At which biaxial strain in the (0001) plane does the mean nearest-neighbour distance of ZnO (wurtzite) come to 2.0197 Å, within 0.0010 Å? This was determined from MACE-MPA-0 calculations performed in MACE. Runs are available at -1, 0, +1 and +2 % and at no other settings.

The first calculation, at 0 %, gave 2.0027 Å.

The next setting, +2 %, was selected on physical grounds: the value so far was too low, and stretching a crystal usually moves its atoms apart. This run gave 2.0194 Å.

With this value inside the tolerance, the search was concluded.